The target is a band gap of 1.669 eV, within 0.070 eV. There are 13 crystals that contain tin to choose from. Candidates are calculated one by one, using PBE in VASP. These calculations used fixed structures. They had been relaxed earlier with r2SCAN. Each candidate comes with a known mean atomic mass. The values are listed here.

| candidate | mean atomic mass (u) |
|---|---|
| Cd2SnPbS4 (Cmmm) | 84.9 |
| Si5Sn (Imm2) | 43.2 |
| SnPbO3 (Cmcm) | 74.8 |
| ZnCdSnO3 (Pmm2) | 57.4 |
| CuAuPdSn (Pmm2) | 121.4 |
| SiGeSn2O8 (P1) | 38.8 |
| MgCdSnO3 (Pmm2) | 50.6 |
| SiSn (P3m1) | 73.4 |
| V3Sn (Pm-3n) | 67.9 |
| Al6AuSn (P4/mmm) | 59.7 |
| Sn4TeSeS2 (C2/m) | 93.2 |
| Si3Ge4Sn3C2 (Pmm2) | 62.9 |
| Sn3N4 (P6_3/m) | 58.9 |

The choice is guided by earlier results. In crystals that contain tin, the mean atomic mass and the band gap mostly move in opposite directions. A higher mean atomic mass points to a smaller band gap.

The first candidate is Al6AuSn. Its band gap comes out at 0.000 eV. The result is below the target. A crystal with a lower mean atomic mass is needed. SiGeSn2O8 has a mean atomic mass of 38.8 u, and it gives 1.716 eV. That is close enough to 1.669 eV. So this crystal is the answer. It took two runs.